Calculations with PBE in Quantum ESPRESSO 7.5 are carried out at several settings of biaxial strain in the (0001) plane in order to determine where the in-plane stress of Nb2PbO6 (R3) reaches -1.97 GPa, within 0.20 GPa. Calculations are available only at the following settings: -1, -0.5, +0.5 and +1 %.

At +1 %, the starting point, the calculation returns 1.78 GPa. At this stage the result is too high. It is known that more stretching needs more tensile stress. The search therefore moves to -0.5 %, where the calculated value is -0.94 GPa. The straight line through the two latest results crosses the target at about -1.07 %. Accordingly, the next run is made at -1 %, the closest available setting. It gives -1.90 GPa. This result is within the tolerance, and the search ends after three runs.